**A crystal with a chosen shear modulus among crystals that contain nitrogen**

The task is to find, among 15 crystals that contain nitrogen, a crystal whose shear modulus is 91.45 GPa within 5.00 GPa. Calculations with PBEsol in VASP treat one candidate after another. Known from earlier work, the formation energy of each candidate is shown below.

```
candidate  structure  formation energy (eV/atom)
Zr4P3N         Pm-3m                      -1.310
HfSi4GeN8      F-43m                      -1.006
ZrTiN2          R-3m                      -1.913
GaBSbN        Pmn2_1                       0.010
Zr4CN           Cmmm                      -1.029
YSc2InN4          Cm                      -1.430
TiSiN2          R-3m                      -1.173
In4C3N         Pm-3m                       1.132
YInN2       I4_1/amd                      -0.866
Sc3GaN4         C2/m                      -1.568
ZrVN2           R-3m                      -1.513
Cu2CN2        I4/mmm                       0.351
Li5HfAs2N     P4/mmm                      -0.798
YSc2InN4        Cmmm                      -1.412
Al2GaInN4       P2/m                      -0.596
```

Within crystals that contain nitrogen, earlier results link a higher formation energy to a lower shear modulus in most cases. This points the search to the next candidate.

We begin with YSc2InN4 (Cm). Its shear modulus comes out as 117.02 GPa.

The result is above the target. We turn to Zr4CN, whose formation energy is higher at -1.029 eV/atom, and obtain 92.09 GPa.

The search stops here, since this crystal meets the requirement. It took two runs.